The question is at which biaxial strain in the (001) plane the mean nearest-neighbour distance of LaNi2 (cubic Laves) reaches 2.6798 Å, within 0.0060 Å. We answer it with PBE calculations in VASP 6.6.1. For this question, the choice is limited to -4.5, -3, -1.5 and 0 %, since those are the only settings at which runs are possible.

A first calculation at -4.5 % returns 2.6435 Å.

At this point the result is too low. It is known that stretching a crystal usually moves its atoms apart. Following that, the next run uses -1.5 %, and the value there is 2.7193 Å.

A linear estimate from the last two runs puts the target near -3.1 %. We run at -3 %, the closest available setting, and get 2.6813 Å.

That result is close enough to the target, and the search ends.

For reference, every run is collected in the following table in the order it was carried out.

| strain (%) | mean nearest-neighbour distance (Å) |
|---|---|
| -4.5 | 2.6435 |
| -1.5 | 2.7193 |
| -3 | 2.6813 |